The question is which of 10 crystals that contain bismuth comes within 0.20 eV of a band gap of 4.95 eV. Calculations with LDA in FLEUR MaX-R8.1 check one candidate at a time. A prior relaxation with PBEsol supplies the structures used here.

The table gives the known mean atomic mass of each candidate.

| candidate | structure | mean atomic mass (u) |
|---|---|---|
| Pd3Bi2Te2 | R-3m | 141.8 |
| AuRhBi4 | I422 | 189.3 |
| KBiO2 | R-3m | 70.0 |
| BiOF | R-3m | 81.3 |
| LaBi2ClO4 | P4/mmm | 82.0 |
| BaMg2Bi2 | P-3m1 | 120.8 |
| BiF3 | Pnma | 66.5 |
| BiF3 | P6_3/mmc | 66.5 |
| Mg3Bi2 | P-3m1 | 98.2 |
| TlBiO3 | cubic perovskite | 92.3 |

For crystals that contain bismuth, earlier results link a higher mean atomic mass to a smaller band gap in most cases. The search uses this to pick candidates.

We start with BaMg2Bi2. Its band gap comes out as 0.54 eV. The result falls short of the target. We move to a lower mean atomic mass and pick BiF3 (Pnma) (66.5 u), which gives 5.02 eV. The result matches the target of 4.95 eV within the tolerance. This is the crystal the search looks for.